Our goal is an effective electron mass of 0.486 mₑ, within 0.020 mₑ, among 14 crystals that contain cadmium. We compute the effective electron mass of one candidate after another with PBEsol in VASP. Before these calculations, we relax the crystal structures with PBE.

Earlier calculations give the band gap of each candidate:

| candidate | structure | band gap (eV) |
|---|---|---|
| ZrTa2CdO8 | Cm | 3.2 |
| Li6CdCl8 | Fm-3m | 4.0 |
| MgCd3O4 | P-43m | 0.4 |
| Y2ZrCdO6 | P2_1/c | 1.9 |
| Cd2SO4 | P2/c | 1.6 |
| CdPbSeS | R3m | 0.6 |
| ZnCdGeO4 | Pmma | 0.5 |
| HfCd2O4 | Pbam | 1.3 |
| MgZn3CdTe5 | R3m | 0.7 |
| ZnCdSn2O4 | Cm | 1.0 |
| Cd3Br4F2 | I4/mmm | 1.6 |
| BeCd2Se2S | Imm2 | 1.0 |
| MgZn2CdO4 | P-42m | 0.7 |
| ZnCdGe2O6 | R3 | 1.6 |

For crystals that contain cadmium, earlier results link a larger band gap to a larger effective electron mass in most cases. We let this steer the search.

1. Our first choice, MgCd3O4, yields 0.098 mₑ.
2. The value is too low. Next comes Y2ZrCdO6, whose band gap of 1.9 eV is larger, and it gives 0.498 mₑ.

That value matches the target, 0.486 mₑ, and the search ends after two runs.